The transverse speed of sound of SiC (zinc blende) as a function of share of Si replaced by Ge

At which share of Si replaced by Ge does the transverse speed of sound of SiC (zinc blende) reach 7.7 km/s, within 0.1 km/s? I answer this question with calculations using PBE in GPAW 26.7.0. Calculations are available only at the following settings: 0, 25, 50, 75 and 100 %.

At 25 %, the starting point, the result is 6.7 km/s. Being below the target, this result calls for a second run to establish the direction. At 0 % I obtain 7.7 km/s. With this result inside the tolerance, no further runs are needed. The search took two runs.